For CoNi3Si8 (C2/m), the biaxial strain in the (100) plane is varied until the density is within 0.01 g/cm³ of 4.92 g/cm³. All runs use vdW-DF-C09 in SIESTA 5.4.2. The data set contains runs at -2, -1, 0, +1 and +2 % and at no other settings.

Run 1: -2 %, result 4.99 g/cm³.
The current value is too high. Since stretching a crystal usually lowers its density, the next setting is -1 %, which gives 4.92 g/cm³.
The result matches 4.92 g/cm³ within the tolerance. The search ends after two runs.